Among 8 crystals that contain nitrogen, find one with a density of 15.80 g/cm³ to within 0.40 g/cm³. Each candidate needs its own r2SCAN+D3(BJ) calculation in VASP 6.6.1. The known values of mean atomic mass for the candidates are as follows.

```
candidate          mean atomic mass (u)
Ta2N (CdI2 type)                 125.30
BN (wurtzite)                     12.41
Si3N4 (P-43m)                     20.04
NdN (rock salt)                   79.12
H11NO4 (P1)                        5.57
TaN (zinc blende)                 97.48
PH12C6SN3 (R3m)                    8.23
AlN (P6_3/mmc)                    20.49
```

Earlier results for crystals that contain nitrogen show a pattern. Those with a higher mean atomic mass mostly have a higher density. This guides our choice.

1. Start with BN. The calculated density is 3.50 g/cm³.
2. The value falls short. We choose Ta2N next, since its mean atomic mass, 125.30 u, is higher. It gives 15.69 g/cm³.

The search ends here. This crystal is the one.